# Finding the biaxial strain in the (0001) plane that gives NaInSe2 (R-3m) a target volume per atom

At which biaxial strain in the (0001) plane does the volume per atom of NaInSe2 (R-3m) reach 23.308 Å³, within 0.060 Å³? I answer this with PBEsol calculations in GPAW 26.7.0. I could only run the calculations at -3.6, -2.4, -1.2 and 0 %.

My first run is at −2.4 % and yields 22.972 Å³.

Because stretching a crystal usually gives it more volume and the current value is too low, the next setting to try is −1.2 %. It gives 23.340 Å³. This result is within the tolerance, which ends the search after two runs.